**Finding the biaxial strain in the (001) plane that brings Sr2ZrTiO6 (I4/m) to a chosen minimum direct gap**

To find where the minimum direct gap of Sr2ZrTiO6 (I4/m) comes to 2.674 eV, within 0.007 eV, we vary the biaxial strain in the (001) plane and calculate each setting with PBE in VASP 6.6.1. Only the settings -0.75, 0, +0.75 and +1.5 % are available for calculation.

Starting at 0 %, we get 2.625 eV.

Too low. To find the direction, we add a run at +1.5 % and obtain 2.542 eV.

A linear estimate places the target around -0.89 %. We take the nearest setting, -0.75 %, and obtain 2.676 eV.

The value falls inside the tolerance around the target, which ends the search after three runs.

The following table collects each calculation from the text, in the sequence in which it ran.

| strain (%) | minimum direct gap (eV) |
|---|---|
| 0 | 2.625 |
| 1.5 | 2.542 |
| -0.75 | 2.676 |